### Adjusting share of Ba replaced by Sr to reach a target density in BaSnO2 (P2_1/c)

Calculations at the SevenNet-l3i5+D3(BJ) level in SevenNet 0.13.0 are used here to find at which share of Ba replaced by Sr the density of BaSnO2 (P2_1/c) equals 5.860 g/cm³, within 0.010 g/cm³. For now, the runs are limited to the settings 0, 25, 50, 75 and 100 %.

At 0 %, the first result is 6.038 g/cm³. Starting from an end setting gave a result that is too high. The search therefore proceeds in the one direction left open, to 25 %, where the result is 5.956 g/cm³.

From the last two runs, a straight line puts the target at about 54 %. Closest to that is 50 %, with a result of 5.855 g/cm³. With this result inside the tolerance, no further runs are needed.